At what thickness of a hydrogen-capped film with (111) faces does the ionisation energy of Ge (diamond) reach 4.347 eV, within 0.010 eV? Calculations with PBEsol in VASP answer this question. Runs are possible at 6.6, 9.8, 13.1 and 16.4 Å and at no other setting.

The search starts at 9.8 Å, where the value is 4.467 eV. With the value above the target, a probe at 16.4 Å follows. It returns 4.347 eV. The tolerance is satisfied. The search therefore ends.